What strain along [1-100] under uniaxial stress gives MgScPtSi (P6_3mc) the density of states near the Fermi level we are after

To find the strain along [1-100] under uniaxial stress at which MgScPtSi (P6_3mc) has a density of states near the Fermi level of 0.263 states/eV per atom (within 0.005 states/eV per atom), I did a series of r2SCAN runs with VASP. These calculations start from structures relaxed earlier with PBEsol. I should mention that I'm limited to -4.5, -3, -1.5 and 0 %, and runs at any other setting aren't possible.

I started at 0 %, which gave 0.250 states/eV per atom. The opening run took the setting at one limit of the range and fell short. Every remaining candidate therefore lay on one side, and -3 % came next, giving 0.288 states/eV per atom.

A straight line through the last two runs reaches the target at about -1.0 %. The nearest available setting is -1.5 %, which gave 0.262 states/eV per atom. So -1.5 % does the job, giving 0.262 states/eV per atom against the target of 0.263 states/eV per atom, and it took three runs.